The goal is an effective hole mass of 0.395 mₑ, within 0.010 mₑ, and the candidates are 11 crystals of space group Cm. Calculations with r2SCAN in GPAW 26.7.0 are done for one candidate at a time. The following table gives the minimum direct gap of the candidates, based on earlier calculations.

| candidate | minimum direct gap (eV) |
|---|---|
| MgZnCd2Se4 | 1.57 |
| ZnCdHgSe3 | 0.60 |
| AlGaIn2As4 | 0.71 |
| Al8AsP7 | 1.89 |
| Ga4As3P | 1.24 |
| MgZnCd2Te4 | 1.62 |
| Zn5Se2S3 | 2.26 |
| NaLiY2Te4 | 1.39 |
| Ge5Te4S | 0.79 |
| AlGa2As3 | 1.26 |
| MgZnCd2S4 | 2.14 |

For crystals of space group Cm, earlier results indicate that the effective hole mass is mostly larger where the minimum direct gap is larger. The choice of candidates follows this trend.

1. The first candidate is AlGaIn2As4, and its effective hole mass comes out at 0.117 mₑ.
2. Since the value is too low, the next choice is Al8AsP7, with a larger minimum direct gap of 1.89 eV. The result is 0.348 mₑ.
3. A linear estimate puts the target at a minimum direct gap of about 2.13 eV. Of the remaining crystals, MgZnCd2S4 comes closest with 2.14 eV, and its calculation gives 0.478 mₑ.

Summary of the search: no match was found. The minimum direct gap of the wanted crystal is expected to lie between 1.89 eV and 2.14 eV, based on the values obtained so far and the selection rule. The untried candidates all fall outside this range. The closest computed value is 0.348 mₑ, for Al8AsP7.